Search for the thickness of a film with (110) faces that yields a specified electron affinity in GeSnSeS (Pmc2_1)

The question addressed here is which thickness of a film with (110) faces yields an electron affinity of 3.979 eV for GeSnSeS (Pmc2_1), within 0.020 eV. It is answered by PBEsol calculations in Quantum ESPRESSO 7.5. Runs can be carried out at 5.8, 8.8, 11.7 and 14.6 Å and at no other settings.

Starting at 14.6 Å, the calculation yields 4.089 eV. Since the value at the extreme setting used first was too high, the search was continued on the only remaining side, with 8.8 Å. A value of 3.991 eV was obtained. This is within the tolerance of the target, 3.979 eV, and the search was ended after two runs.